Searching among crystals that contain magnesium for a chosen mean nearest-neighbour distance

The search covers 11 crystals that contain magnesium, with the goal of a mean nearest-neighbour distance of 3.24 Å within 0.05 Å. One candidate at a time is calculated with PET-OMat-S, run in UPET. Each candidate's mean atomic mass, which is already available, is given in the table below.

```
candidate     structure  mean atomic mass (u)
Mg3Ag2Te4         P-43m                    89
Mg2WGeO6             R3                    40
MgZr               R-3m                    58
Mg2SiO4           I-42d                    20
KMgBi            P4/nmm                    91
Mg2Zn2TeS3         P3m1                    50
Mg3Fe3As4         P-43m                    54
Mg2SeS             Ima2                    40
Mg4TeSeS2          Imma                    46
NaLiMg2Pd2H6      P-3m1                    25
Mg2Zn2Te3S         Pmm2                    74
```

Previous work on crystals that contain magnesium indicates that a higher mean atomic mass usually accompanies a larger mean nearest-neighbour distance. This relation helps decide which candidate to try next.

The first candidate is Mg3Fe3As4, and its mean nearest-neighbour distance comes out as 2.45 Å. The value is below the target. The next candidate therefore has a higher mean atomic mass: KMgBi, at 91 u, gives 3.26 Å. This is the crystal the search was looking for, so no further candidates need to be checked.